Among 11 crystals that contain barium, we seek an elastic constant C44 of 93.64 GPa, allowing a deviation of 3.00 GPa. Calculations with PET-MAD-S 1.6 in UPET proceed one candidate at a time.

The table below lists the volume per atom for every candidate, taken from earlier calculations.

```
candidate,volume per atom (Å³)
BaLi4La (F-43m),30.09
BaSrCu2S2F2 (P4mm),17.84
Ba2TiMoO6 (P4/mmm),12.96
BaCuF3 (cubic perovskite),14.99
BaLi4P2 (I4_1/amd),25.21
Ba2ZrSnO6 (P4/mmm),14.49
BaCdCl2F2 (R-3m),22.59
BaLiSb (P-6m2),32.20
Ba2VSbN4 (P4mm),16.76
BaIn2P2 (P6_3/mmc),28.09
Ba2AuN (R3m),27.96
```

The choice of the next candidate follows a trend seen in earlier results for crystals that contain barium: a larger volume per atom mostly comes with a lower elastic constant C44.

The search starts with Ba2VSbN4. Its elastic constant C44 is 33.52 GPa.

The value lies below the target. We therefore choose Ba2TiMoO6, with a smaller volume per atom of 12.96 Å³, and obtain 104.80 GPa.

A straight line through the last two results puts the target at a volume per atom of about 13.55 Å³. Among the remaining candidates, Ba2ZrSnO6 comes nearest (14.49 Å³), and it gives 94.11 GPa.

The search ends with Ba2ZrSnO6, whose value of 94.11 GPa matches the target.